**Which crystal to pick among crystals of space group R-3 for a target minimum direct gap**

The goal here is to find, among 11 crystals of space group R-3, one with a minimum direct gap of 6.22 eV, within 0.10 eV. Candidates were calculated one after another with HSE06 in the unnamed code. The formation energy of each candidate is known from earlier calculations and listed below.

```
candidate  formation energy (eV/atom)
HfCdO3                        −2.5907
MgZrO3                        −3.2143
Ca2ScBiO6                     −2.4681
CdPbO3                        −0.9145
TiZnO3                        −2.5377
CaTiO3                        −3.2482
CaPbO3                        −1.7526
La2MgHfO6                     −3.4352
Sr2ScBiO6                     −2.4806
Ba2LaTaO6                     −3.1927
InAsF6                        −2.1909
```

For crystals of space group R-3, previous calculations suggest a simple rule: where the formation energy is higher, the minimum direct gap is mostly smaller. The next candidate is picked accordingly.

The search begins with Ca2ScBiO6, which gives 4.27 eV.

The value falls short, which points to a crystal with a lower formation energy. Next is CaTiO3 (−3.2482 eV/atom), giving 5.48 eV.

That is too low, so a crystal with a lower formation energy comes next: La2MgHfO6, with a formation energy of −3.4352 eV/atom. It gives 6.37 eV.

No match found. The guiding rule and the data gathered point to a formation energy from −3.4352 eV/atom to −3.2482 eV/atom, and none of the remaining candidates has one in that interval. Closest so far: La2MgHfO6, with 6.37 eV.